**Search among films that contain vanadium for a specified value of the density of states near the Fermi level**

Among 11 films that contain vanadium, the one with a density of states near the Fermi level of 1.2 states/eV per atom, within 0.1 states/eV per atom, is sought. The density of states near the Fermi level is calculated for one candidate at a time with PBEsol in GPAW 26.7.0. The mean nearest-neighbour distance of each candidate, known from earlier calculations, is listed in the following table.

```
candidate      crystal structure                     film  mean nearest-neighbour distance (Å)
NbVSi4(0001)                   –   8 Å, Nb at the surface                                 2.50
NbV3C2(10-10)                  –  10 Å, Nb at the surface                                 2.01
VCrSe2(10-10)              P-3m1                    6.3 Å                                 2.46
V3B4(100)                   Immm                    7.4 Å                                 1.93
HfVAs(001)                     –   7 Å, As at the surface                                 2.63
TiTa2VC4(010)               C2/m                    4.6 Å                                 2.09
TaVP2(100)                  Imm2                    9.6 Å                                 2.37
V2MnCo(110)               P4/mmm                    8.1 Å                                 2.38
VMnSi4(100)                 C2/m                    3.8 Å                                 2.44
Ta3Nb2V(010)                   –   14 Å, V at the surface                                 2.71
HfVSi(100)                P4/nmm                    3.6 Å                                 2.53
```

The choice of the next candidate was guided by earlier results for films that contain vanadium, according to which the density of states near the Fermi level mostly rises with the mean nearest-neighbour distance.

1. The calculation for VMnSi4(100), chosen as the first candidate, gives 1.0 states/eV per atom.
2. With the result below the target, HfVSi(100) is selected next for its larger mean nearest-neighbour distance of 2.53 Å. This yields 1.2 states/eV per atom.

As this value lies within the tolerance of the target, the search among the crystals was concluded with this candidate.